We seek the pressure at which Ti4Ni4Si3Ge (Pm) has a mean nearest-neighbour distance of 2.357 Å, to within 0.003 Å, and we use PBEsol in VASP to find it. Our calculations admit no settings other than 0, 4, 8, 12 and 16 GPa.

We start the search at 16 GPa, which gives 2.329 Å. So far the value is too low. Given that pressure usually brings the atoms closer together, the search turns to 12 GPa, where the calculation yields 2.342 Å. From a linear estimate through the last two points, the target lies at about 7.4 GPa. At 8 GPa, the closest available setting, the calculation gives 2.355 Å. With this value inside the tolerance, the search stops. It takes three runs in all.